### Adjustment of the minimum direct gap of SnS2 (CdI2 type) by biaxial strain in the (0001) plane

This entry records the search for the biaxial strain in the (0001) plane at which the minimum direct gap of SnS2 (CdI2 type) reaches 2.131 eV, within 0.020 eV. Each run is a G0W0@PBE calculation performed in VASP 6.6.1. All structures used here were previously relaxed with PBE+D3(BJ). Calculations are available only at the following settings: -1, -0.5, 0, +0.5 and +1 %.

The search begins at 0 %, where the result is 2.425 eV. This is above the target. Since a single run does not show which direction to take, a second run is made at −0.5 %. It gives 2.574 eV. The straight line defined by the last two runs meets the target at approximately +0.99 %. The next run is therefore made at +1 %, the nearest available setting, giving 2.127 eV. This is close enough to the target of 2.131 eV to satisfy the tolerance. The search therefore ends, having required three runs.